Finding the biaxial strain in the (010) plane that gives Ba3SrBi2 (Immm) a chosen volume per atom

Question: at which biaxial strain in the (010) plane does the volume per atom of Ba3SrBi2 (Immm) reach 44.357 Å³, within 0.090 Å³? Calculations with PET-OMat-S in UPET answer it. Runs are possible only at the following settings: -1.5, -0.75, 0, +0.75 and +1.5 %.

First run: 0 %, giving 45.310 Å³. The result so far is too high. As stretching a crystal usually gives it more volume, the search moves to -0.75 %, which yields 44.851 Å³. A straight line through the last two runs reaches the target at about -1.56 %. The nearest available setting is -1.5 %, which gives 44.389 Å³. The target 44.357 Å³ is met within the tolerance, and the search ends.